The task in this entry is to find, among 14 platinum-doped crystals, one whose substitution energy is −0.824 eV within 0.050 eV. Each candidate is calculated separately with PBE in VASP 6.6.1.

For each candidate, the table gives its change in volume per atom from earlier calculations.

```
candidate   crystal structure                      defect  change in volume (%)
Nb2MnCoSb2                R3m  Pt-doped, cell of 24 atoms                  2.25
FeNiB                    Amm2  Pt-doped, cell of 24 atoms                  2.84
HfNi2             cubic Laves  Pt-doped, cell of 24 atoms                  1.73
SrZrGa4Pd4               P4mm  Pt-doped, cell of 30 atoms                  0.00
SrCaCu2Sb2              P-3m1  Pt-doped, cell of 24 atoms                  0.71
LaNi2             cubic Laves  Pt-doped, cell of 24 atoms                  1.54
FePd                     R-3m  Pt-doped, cell of 32 atoms                  0.82
Ni23B6                  Fm-3m  Pt-doped, cell of 29 atoms                  1.33
Fe3Ni20B6               Fm-3m  Pt-doped, cell of 29 atoms                  2.12
KAgMo2C2                P-6m2  Pt-doped, cell of 24 atoms                 −1.20
NiCu                  WC type  Pt-doped, cell of 36 atoms                  1.40
CoNi3Si8                Pm-3m  Pt-doped, cell of 24 atoms                  3.08
CaRh2             cubic Laves  Pt-doped, cell of 24 atoms                  0.31
NiAg                     R-3m  Pt-doped, cell of 32 atoms                 −0.12
```

Earlier results for platinum-doped crystals show that those with a larger change in volume per atom mostly have a higher substitution energy, and I use this to guide the choice. For Pt-doped LaNi2, the first candidate, the result is −1.317 eV. That is too low, so I turn to a crystal with a larger change in volume per atom: Pt-doped CoNi3Si8, whose change in volume per atom is 3.08 %. It gives 0.123 eV. From the last two results, a straight line points to a change in volume per atom of about 2.07 %. I take Pt-doped Fe3Ni20B6, whose change in volume per atom of 2.12 % is the closest remaining, and get 0.064 eV. That is too high, so I turn to a crystal with a smaller change in volume per atom: Pt-doped HfNi2, whose change in volume per atom is 1.73 %. It gives −0.820 eV. This crystal fits −0.824 eV, and it ends the search after four runs.